Which of 11 films with (010) faces that contain tellurium has an electron affinity of 4.468 eV, within 0.020 eV? To find out, we calculate the electron affinity with LDA in VASP for one candidate after another. Earlier calculations provide the band gap for all candidates. They are collected here.

| candidate | crystal structure | film | band gap (eV) |
|---|---|---|---|
| Zn2CdHg2Te5(010) | Cm | 6.6 Å | 1.2 |
| GeSnTe2(010) | Cm | 6.4 Å | 0.2 |
| Bi3SbTe5Se(010) | Cm | 8.6 Å | 0.3 |
| Bi3SbTe4S2(010) | Cm | 8.4 Å | 0.4 |
| MgZn2TeS2(010) | – | 12 Å, Te at the surface | 1.1 |
| Sb4Te3Se3(010) | Cm | 6.2 Å | 0.3 |
| Ge5Te4S(010) | Cm | 6.1 Å | 0.4 |
| ZnCd2Hg3Te6(010) | Cm | 13.5 Å | 0.8 |
| Sb4Te3S3(010) | C2/m | 8.1 Å | 0.8 |
| Ga2Te3(010) | Cc | 14.2 Å | 0.4 |
| BiSb3Te4S2(010) | Cm | 8.3 Å | 0.8 |

The choice is guided by what earlier results show for films with (010) faces that contain tellurium: where the band gap is larger, the electron affinity is mostly smaller.

1. Starting with MgZn2TeS2(010), we obtain 3.610 eV.
2. Since the value falls short of the target, GeSnTe2(010) was taken next because of its smaller band gap of 0.2 eV. The result is 4.456 eV.

The search therefore ends with this crystal.